Using PBEsol in VASP 6.6.1, we look for the biaxial strain in the (0001) plane at which ZrMoN2 (P-3m1) reaches a Fermi velocity of 3.89 ×10⁵ m/s, allowing a deviation of 0.02 ×10⁵ m/s. The atomic positions and cell shapes had already been relaxed with PBE before the present calculations. The calculations can only be run at the following settings: -4.5, -3, -1.5 and 0 %.

The search begins at 0 %, where the value is 3.50 ×10⁵ m/s. Since the first run, made at the end of the range, gave a value that was too low, every setting that could raise it lies on the same side. We take −3 % next and find 3.75 ×10⁵ m/s.

The linear estimate from the last two runs is about −4.7 %. The nearest available setting is −4.5 %, and there the value is 3.90 ×10⁵ m/s. This is within the tolerance of the target, so the search ends here.